At which share of Cd replaced by Zn does the band gap of CdSe (wurtzite) reach 0.73 eV, within 0.04 eV? We answer this with calculations using PBEsol in Quantum ESPRESSO. Runs are available at 0, 25, 50, 75 and 100 % and at no other settings.

Starting at 25 %, the calculation returns 0.57 eV. We are below the target, so we need a second point to see the trend. At 75 % we get 0.93 eV. The straight line through our last two points crosses the target near 47 %. Running at 50 %, the closest setting, gives 0.75 eV. This is within the tolerance of the target, so the search ends here after three runs.